The 13 candidates are films that contain tantalum, and the aim is a density of states near the Fermi level of 1.312 states/eV per atom within 0.040 states/eV per atom. Calculations use r2SCAN in the unnamed code, one candidate per run. Earlier calculations give the following values of mean nearest-neighbour distance for the candidates.

```
candidate	crystal structure	film	mean nearest-neighbour distance (Å)
TaWMo2(010)	Cmm2	11.4 Å	2.71
TaNb(010)	Cmmm	18.5 Å	2.82
TaW3Mo(010)	Fmm2	9.0 Å	2.70
Ti2Ta3C5(110)	–	8 Å, Ti at the surface	2.01
ZrTaIr2Si2(100)	Pmn2_1	3.9 Å	2.48
TiTaSi3Ge(110)	–	8 Å, Ge at the surface	2.51
ZrTa2C3(10-10)	P-3m1	8.3 Å	2.08
TaNb4Mo5(110)	P4/mmm	4.5 Å	2.64
TaSi2SnC2(11-20)	P3m1	9.3 Å	2.03
HfTaNbC3(010)	Imm2	9.0 Å	2.17
Ta2NbSi2Ge4(001)	–	13 Å, Ge at the surface	2.62
Ta5Nb2W7(100)	–	11 Å, Nb at the surface	2.70
Ta2Ni5Pd5Si5Ge3(100)	–	8 Å, Ta at the surface	2.36
```

Earlier results for films that contain tantalum show that those with a larger mean nearest-neighbour distance mostly have a higher density of states near the Fermi level. This was used to guide the choice.

For TaWMo2(010), taken first, the density of states near the Fermi level is 0.657 states/eV per atom. Since the last value falls short of the target, a candidate with a larger mean nearest-neighbour distance is chosen. TaNb(010) (2.82 Å) gives 1.292 states/eV per atom. The target of 1.312 states/eV per atom is met by this crystal. The search is complete after two runs.